We want the volume per atom of Co2Ge (Pnma) to come to 10.941 Å³, within 0.020 Å³, by changing the biaxial strain in the (010) plane. Calculations with PBEsol in GPAW show when it does. Only the settings -2, -1, 0, +1 and +2 % are available for runs.

A first run at +1 % gives 11.286 Å³.

Because stretching a crystal usually gives it more volume, a value that is too high points to 0 %. That run gives 11.166 Å³.

Draw a straight line through the last two results: it hits the target near -1.9 %. The nearest setting we can use is -2 %, and it gives 10.932 Å³.

That is close enough to 10.941 Å³, so we stop.